## Screening crystals of space group Pnnm for a target maximum zone-centre phonon frequency without LO shift

For 13 crystals of space group Pnnm, the maximum zone-centre phonon frequency without LO shift is calculated with PBEsol in the unnamed code, candidate by candidate, until one reaches 434 cm⁻¹ within 20 cm⁻¹.

The table below collects the mean nearest-neighbour distance of all candidates, as obtained in earlier calculations.

```
candidate  mean nearest-neighbour distance (Å)
CaF2                                     2.242
GaSe                                     2.451
LiCr3O8                                  1.691
SrCl2                                    2.869
TiMoN2                                   2.130
CaCl2                                    2.717
HfMoN2                                   2.218
OsAs2                                    2.439
OsP2                                     2.275
NbMoN2                                   2.182
CaBr2                                    2.867
OsSb2                                    2.624
AlSe                                     2.435
```

Among crystals of space group Pnnm, a larger mean nearest-neighbour distance mostly goes with a lower maximum zone-centre phonon frequency without LO shift, according to earlier results. This guides the choice of candidates.

1. First calculated is OsAs2. Its maximum zone-centre phonon frequency without LO shift comes out as 322 cm⁻¹.
2. With the value too low, OsP2 follows, with a smaller mean nearest-neighbour distance of 2.275 Å. It yields 537 cm⁻¹.
3. From the last two results, a linear estimate puts the target at about 2.354 Å in mean nearest-neighbour distance. Among those left, AlSe is nearest at 2.435 Å, and its result is 430 cm⁻¹.

The result is close enough to the target, and the search stops at this crystal.